**Matching a target formation energy within a set of crystals that contain bismuth**

We search 10 crystals that contain bismuth for a crystal with a formation energy of −0.611 eV/atom, accepting deviations up to 0.080 eV/atom. Each candidate is calculated separately with r2SCAN in the unnamed code.

The table below gives, for each candidate, the volume per atom obtained in earlier calculations.

| candidate | volume per atom (Å³) |
|---|---|
| TaSn2BiO6 (Amm2) | 16.4 |
| K3Li3Bi2 (P-6m2) | 34.3 |
| Al3BiO6 (R3) | 10.0 |
| Cd2BiCl (R3m) | 34.9 |
| ScRuBi2O6 (P4/mmm) | 12.7 |
| TiFe2BiO6 (R3) | 11.6 |
| Y4BiSb3 (Pm-3m) | 30.3 |
| Cu3Au3Bi2 (Amm2) | 18.9 |
| EuBi3 (P4/mmm) | 31.2 |
| BiSb (R3m) | 34.4 |

Earlier results for crystals that contain bismuth show that those with a larger volume per atom mostly also have a higher formation energy, and this guides the choice of the next candidate. The first candidate is Cd2BiCl, for which the formation energy comes out as −0.332 eV/atom. Because the last result is too high, we move to EuBi3, whose volume per atom of 31.2 Å³ is smaller. The calculation yields −0.511 eV/atom. The straight line through the last two results hits the target near 29.1 Å³ in volume per atom. Of the crystals left, Y4BiSb3 is nearest, with 30.3 Å³. It comes out at −1.349 eV/atom. The search ends here without a match. Judging from the results so far and the rule that guided the selection, the sought crystal should have a volume per atom between 30.3 Å³ and 31.2 Å³, yet none of the untried candidates falls within that interval. The closest result was that of EuBi3, with −0.511 eV/atom.